We ask at which biaxial strain in the (0001) plane the band gap of Si3Ge3N8 (P-6) reaches 3.382 eV, within 0.040 eV, and answer this with calculations using PBEsol+D3(BJ) in SIESTA 5.4.2. The structures we use had previously been relaxed with a different method, PBEsol. We restrict the runs to -1.2, 0, +1.2 and +2.4 %, and no intermediate settings are computed.

We begin at +1.2 % and obtain 2.972 eV. The first value is too low, but the way up is not yet clear. A run at +2.4 % gives 2.630 eV. The two most recent runs define a straight line that meets the target at about -0.2 %. The run at 0 %, the nearest available setting, gives 3.251 eV. The direction is right, but the step falls short. At -1.2 %, further along, we obtain 3.382 eV. This meets the target of 3.382 eV within the tolerance, so no further runs are needed.

The runs discussed above appear in order in the following table.

| strain (%) | band gap (eV) |
|---|---|
| 1.2 | 2.972 |
| 2.4 | 2.630 |
| 0 | 3.251 |
| -1.2 | 3.382 |